We search 8 crystals of two elements for a shear modulus of 249 GPa, within 5 GPa, calculating one candidate at a time with PET-OMat-S in UPET 0.3.1. Previous calculations supply the following values of volume per atom:

| candidate | volume per atom (Å³) |
|---|---|
| TiB2 (P6/mmm) | 8.57 |
| NbP (NiAs type) | 16.11 |
| Ni5Pd2 (C2/m) | 12.18 |
| InSn3 (I4/mmm) | 27.77 |
| LaPb3 (Cu3Au type) | 30.92 |
| La3Pb (Cu3Au type) | 32.80 |
| Ga12Mo (Im-3) | 17.64 |
| Ta5C6 (P6_3/mcm) | 11.97 |

For crystals of two elements, previous calculations show a trend: as the volume per atom rises, the shear modulus mostly falls. A larger volume per atom therefore suggests a lower shear modulus. Starting with LaPb3, we obtain a shear modulus of 18 GPa. Since the value falls short of the target, TiB2 follows, with a smaller volume per atom of 8.57 Å³. It yields 247 GPa. The search stops here, since this crystal meets the requirement. It took two runs.